Calculations in LAMMPS 22 Jul 2025 with rigid-ion Morse give the elastic constant C12 of one candidate at a time. The search covers 12 crystals of space group P4/mmm. The target is 192 GPa, within 6 GPa.

Below is the mean nearest-neighbour distance of each candidate, taken from earlier calculations.

| candidate | mean nearest-neighbour distance (Å) |
|---|---|
| SrCaTi2O6 | 2.095 |
| BaZrFe2O6 | 2.070 |
| BaSrZr2O6 | 2.257 |
| SrTiAl2O6 | 2.003 |
| Ba3Ti2SnO9 | 2.168 |
| Ba3ZrSn2O9 | 2.238 |
| BaCaSn2O6 | 2.191 |
| Ba4Zr3SnO12 | 2.256 |
| CaTiAl2O6 | 1.980 |
| SrCaZr2O6 | 2.239 |
| BaTiAl2O6 | 2.016 |
| Sr3MgO4 | 2.355 |

Earlier results for crystals of space group P4/mmm show a trend. Those with a larger mean nearest-neighbour distance mostly have a lower elastic constant C12. This guides the choice.

The search begins with Ba4Zr3SnO12. It gives 86 GPa. This falls short. A smaller mean nearest-neighbour distance should help, so BaZrFe2O6 is tried. Its mean nearest-neighbour distance is 2.070 Å, its result 191 GPa. The result matches 192 GPa within the tolerance. The search among the crystals stops here.